For Sr2ZnS3 (Pnma), the share of Sr replaced by Ba is sought at which its band gap comes to 3.88 eV, within 0.02 eV, by means of PBE0@PBE calculations performed with GPAW. The geometries were not relaxed anew here, but taken from an earlier relaxation with PBE. Calculations are available only at 0, 12.5, 62.5, 87.5 and 100 %, so the answer can be given only in terms of these settings.

The search begins at 12.5 %, where the calculation yields 4.10 eV.
This is too high, and a single run does not show in which direction the setting should move, so a second run is made at 0 %, giving 4.19 eV.
A linear estimate from the two latest runs gives about 43 % for the target, and the nearest available setting, 62.5 %, produces 3.89 eV.
With this value inside the tolerance, the search is complete, having taken three runs in total.

All of the calculations mentioned in this section are gathered in the following table, which preserves the order in which they were made.

| share replaced (%) | band gap (eV) |
|---|---|
| 12.5 | 4.10 |
| 0 | 4.19 |
| 62.5 | 3.89 |